## Using the share of Ti replaced by Mg to bring the lattice parameter c of Ti (hcp) to a chosen value

We wanted to find the share of Ti replaced by Mg at which Ti (hcp) had a lattice parameter c of 4.7856 Å, give or take 0.0010 Å. For that we ran EAM in LAMMPS. Only the settings 0, 2.78, 4.17 and 6.25 % are admissible for the calculations.

We started at 4.17 % and got 4.7890 Å.

Since the result was too high and one run said nothing about the direction, the next run went at 2.78 %. It came out at 4.7824 Å. We ran out of settings without a match. The neighbouring settings 2.78 % and 4.17 % bracketed 4.7856 Å, yet both results missed the tolerance. Of the two, 2.78 % came closest, at 4.7824 Å. Drawing a straight line between them put the target at roughly 3.5 %.